For KTaO3 (cubic perovskite), the question is which biaxial strain in the (001) plane gives a band gap of 2.236 eV, within 0.010 eV. Calculations with TPSS, run in Quantum ESPRESSO, are used to answer it. All structures were first relaxed with r2SCAN. Only then were the listed properties calculated, with a different method. The data set covers the settings -2.4, -1.2, 0, +1.2 and +2.4 % and no others.

Run one is made at 0 %. It gives 2.319 eV. Since the result is too high and a single run gives no direction, the next calculation is at −1.2 %. The result is 2.345 eV. Drawing a straight line through the last two points gives about +3.8 % for the target. The nearest setting we can use is +2.4 %. It gives 2.161 eV. A linear estimate from the last two results puts the target near +0.9 %. We run the closest available setting, +1.2 %, and obtain 2.240 eV. This meets the target within the tolerance, and the search stops after four runs.